We used VASP with PBE+D3(BJ) to work out which biaxial strain in the (0001) plane gave In4TeSeS2 (P3m1) a volume per atom of 29.687 Å³, allowing 0.030 Å³ either way. Only the settings 0, +0.5, +1 and +1.5 % are admissible for the calculations.

We started at 0 % and got 29.306 Å³. At this point the value was too low. We knew that stretching a crystal usually gives it more volume, so we moved to +1 %, which gave 29.672 Å³. So we had hit the target within the tolerance and stopped.